Finding a crystal with a given change in volume per atom among point defects in crystals that contain oxygen

Which of 11 point defects in crystals that contain oxygen has a change in volume per atom of 10.5 %, within 0.3 %? The change in volume per atom is calculated for one candidate at a time with PBEsol in the unnamed code. The distance to the site's neighbours of every candidate is known from earlier calculations and listed below.

```
candidate,crystal structure,defect,mean distance to neighbours (Å)
LaAlO3,Imma,"Sn-doped, cell of 40 atoms",2.01
Ba2SnO4,I4/mmm,"V-doped, cell of 35 atoms",1.96
Na2SO4,Fddd,"Cl-doped, cell of 28 atoms",2.54
CaV2O5,Pmmn,25% Nb,1.79
Ba2LaNbO6,C2/m,"P-doped, cell of 40 atoms",2.54
BaZrO3,cubic perovskite,"Br-doped, cell of 40 atoms",2.51
ZnCdO2,Pmn2_1,12.5% In,2.09
HfSiO4,P2_1,"B-doped, cell of 24 atoms",1.46
GaInO3,P6_3/mmc,"Al-doped, cell of 40 atoms",1.99
MgZnSi2O6,R3,"In-doped, cell of 40 atoms",2.09
ThGeO4,I4_1/amd,"Ta-doped, cell of 36 atoms",2.22
```

Among point defects in crystals that contain oxygen, a larger distance to the site's neighbours has mostly gone with a larger change in volume per atom in earlier results, and the search uses this. For Ta-doped ThGeO4, the first candidate, the calculated change in volume per atom is -3.1 %. The result lies below the target. A crystal with a larger distance to the site's neighbours comes next, Cl-doped Na2SO4 (2.54 Å), and gives 10.3 %. With this result, the crystal fits the target of 10.5 %, and no further candidates are needed. The search took two runs.